**Progress report: biaxial strain in the (010) plane and the band gap of Si2GeN4 (P2_1/m)**

This part concerns Si2GeN4 (P2_1/m). Using revPBE calculations in SIESTA, I search for the biaxial strain in the (010) plane at which its band gap is 3.65 eV, give or take 0.01 eV. All structures were relaxed beforehand with PBEsol, and I kept them fixed for the calculations reported here. I have set up calculations at -1, -0.5, 0, +0.5 and +1 % only. Settings between these values are not possible.

I started at -1 %, which gives 3.80 eV. Since the first value, taken at one end of the available settings, was too high, the remaining candidates all lie on a single side. Next comes -0.5 %, and it gives 3.79 eV.

The direction was right, but the step was too short. The next run, further on at +0.5 %, gives 3.73 eV. The change was in the right direction but too small. At +1 %, further along, the result is 3.65 eV. This result lies within the tolerance, and I ended the search at this point.

Below is the full list of my runs up to this point, given in the order I ran them.

```json
[
  {"strain (%)": -1, "band gap (eV)": 3.80},
  {"strain (%)": -0.5, "band gap (eV)": 3.79},
  {"strain (%)": 0.5, "band gap (eV)": 3.73},
  {"strain (%)": 1, "band gap (eV)": 3.65}
]
```